Finding a wanted band gap among crystals that contain lanthanum

The task is to find which of 15 crystals that contain lanthanum has a band gap of 4.3 eV, within 0.2 eV. The band gap is calculated for one candidate at a time, with PBEsol in Quantum ESPRESSO 7.5. Each candidate already has a calculated volume per atom. The values are as follows.

| candidate | volume per atom (Å³) |
|---|---|
| Ba2LaSbO6 (C2/m) | 16.01 |
| LaScB2O6 (R-3) | 11.68 |
| LaMnSi2 (Cmcm) | 17.96 |
| LaAlSe3 (P6_3/mmc) | 27.21 |
| CsLaTe2 (R-3m) | 41.65 |
| La2CdNiO6 (R-3) | 12.39 |
| LaGe (Cmcm) | 28.39 |
| LaSi2 (I4_1/amd) | 21.04 |
| LaScAlBiO6 (Pm) | 13.11 |
| KLaHfTiO6 (Pmm2) | 12.87 |
| LaFePS (P4/nmm) | 17.69 |
| KLaTaFeO6 (F-43m) | 12.34 |
| LaPb3 (Cu3Au type) | 29.05 |
| LaTiSe2N (I2_12_12_1) | 19.36 |
| LaYScAlO6 (R3) | 12.28 |

Among crystals that contain lanthanum, a larger volume per atom mostly goes with a smaller band gap. Earlier results show this. The choice of candidate follows from it.

LaMnSi2 is calculated first. Its band gap is 0.0 eV.

This lies below the target. The search moves to a smaller volume per atom. The candidate is LaScB2O6 (11.68 Å³), and it gives 4.8 eV.

The last two results suggest, on a straight line, a volume per atom of about 12.33 Å³. The nearest candidate still open is KLaTaFeO6 (12.34 Å³). Its result is 0.0 eV.

The result is below the target. So a crystal with a smaller volume per atom comes next: LaYScAlO6, at 12.28 Å³. It yields 4.3 eV.

That is the crystal looked for. No further candidates are needed.